Target for this series: a minimum direct gap of 1.42 eV for CuBSe2 (I-42d), within 0.01 eV, by adjusting the biaxial strain in the (100) plane. Calculations are done with r2SCAN in the unnamed code. Calculations could be carried out only at the following settings: -4.5, -3, -1.5 and 0 %.

At 0 %, the result was 1.72 eV.

Because the first run was made at the extreme setting and its result was too high, the search can proceed in one direction only. The run at −3 % followed and gave 1.52 eV.

A linear estimate from the last two results places the target near −4.5 %. The run at −4.5 %, the closest setting available, gave 1.43 eV.

The result agrees with the target of 1.42 eV within the tolerance, so no further runs are needed. The search took three runs.

The table below records each of these runs in the sequence in which it was performed.

| strain (%) | minimum direct gap (eV) |
|---|---|
| 0 | 1.72 |
| −3 | 1.52 |
| −4.5 | 1.43 |